We want the share of Si replaced by Sn at which Si3N4 (P6_3/m) has a band gap of 3.163 eV, give or take 0.300 eV. The runs below use DD-RSH-CAM in VASP 6.6.1. Before these calculations, the structures had been relaxed with a different method, r2SCAN. The settings available are 0, 16.7, 66.7, 83.3 and 100 %. No other values can be run.

The first run, at 100 %, gives 1.643 eV. Too low on the first try, and that try was already at one end of the range. So the remaining candidates all lie on one side, and the next run uses 66.7 %, giving 3.012 eV. That meets the target within the tolerance, and the search ends here.